A search among crystals that contain nitrogen for a given minimum direct gap

The task is to identify which of 8 crystals that contain nitrogen has a minimum direct gap within 0.1 eV of 2.2 eV, calculating the minimum direct gap with PBE0 in VASP for one candidate at a time. All calculations used structures relaxed beforehand with PBEsol. Already available is the mean atomic mass of every candidate, as shown below.

```
candidate,mean atomic mass (u)
ScGaB2N4 (Cm),24.04
HfSi2N4 (Imma),41.53
Ga2InB2N5 (I-4m2),34.59
LiRuN (P6_3mc),40.67
ScAlGaN3 (P3m1),30.61
GaInN2 (I-42d),53.14
GaInB2N4 (Cm),32.77
Al3BN4 (Pm),18.47
```

Within crystals that contain nitrogen, earlier results link a higher mean atomic mass to a smaller minimum direct gap in most cases. Candidates are chosen with this in mind.

1. For Ga2InB2N5, the first candidate, the minimum direct gap comes out at 3.7 eV.
2. To bring the value down, HfSi2N4 is chosen for its higher mean atomic mass of 41.53 u. It yields 2.6 eV.
3. Since the value is above the target, the next candidate has a higher mean atomic mass: GaInN2 at 53.14 u, giving 2.2 eV.

This is the crystal the search was looking for.